# A search among crystals that contain silicon for a given effective hole mass

The search covers 12 crystals that contain silicon, with a target effective hole mass of 1.833 mₑ and a tolerance of 0.080 mₑ. The effective hole mass of one candidate at a time is calculated with PBE in Quantum ESPRESSO 7.5. Previously calculated values of band gap are as follows.

\begin{tabular}{lrr}
\hline
candidate & structure & band gap (eV) \\
\hline
HfSi4GeN8 & Pm & 2.770 \\
Zr2SiGeO8 & I-4m2 & 4.588 \\
SiAs2O5 & Cmc2\_1 & 3.071 \\
SiGeO4 & Pmmm & 2.646 \\
HfSiO4 & I4\_1md & 3.276 \\
HfSiN2O & Cm & 3.205 \\
Si3Ge & P-4m2 & 0.385 \\
HfSi2GeO8 & Pm & 2.009 \\
Zr2HfSiO8 & P-4m2 & 1.691 \\
SiGeO4 & P2\_1/c & 2.688 \\
Si2P2O & Cmc2\_1 & 1.493 \\
In2SiO5 & Pnma & 2.097 \\
\hline
\end{tabular}

As a guide, earlier data on crystals that contain silicon show that the effective hole mass is mostly larger for those whose band gap is larger.

For Zr2SiGeO8, the first candidate, the effective hole mass comes out as 2.816 mₑ. With the result too high, the search turns to a smaller band gap. HfSiO4, with 3.276 eV, gives 1.827 mₑ. This crystal therefore meets the criterion, and the search stops after two runs.